Among 14 crystals of space group P-3m1, we seek one whose density is 8.37 g/cm³, to within 0.40 g/cm³. Runs in VASP 6.6.1 with PBE give the density candidate by candidate. The mean atomic mass of every candidate is already known:

```
candidate	mean atomic mass (u)
Be2H3O	6.2
AgSnCl2	74.4
AlPd4	90.5
In7O	102.5
Ta2C3	79.6
ZnIn2O6	43.4
Ta2H3	73.0
PdPt2Se6	107.8
Li3Ta2O	66.5
In3C2	73.7
Ga2SnO3	51.0
Nb2WS2	86.8
Be2Cl3	24.9
Be2Cd2O	51.8
```

Among crystals of space group P-3m1, earlier results show that a higher mean atomic mass mostly goes with a higher density. This guides the choice.

The candidate Be2Cd2O goes first and gives 5.99 g/cm³. The result stays under the target. The next candidate, Ta2H3, has a higher mean atomic mass (73.0 u) and gives 13.89 g/cm³. That is too high, so the next candidate has a lower mean atomic mass: Li3Ta2O, at 66.5 u. It gives 8.11 g/cm³. This is the crystal sought. The search takes three runs in all.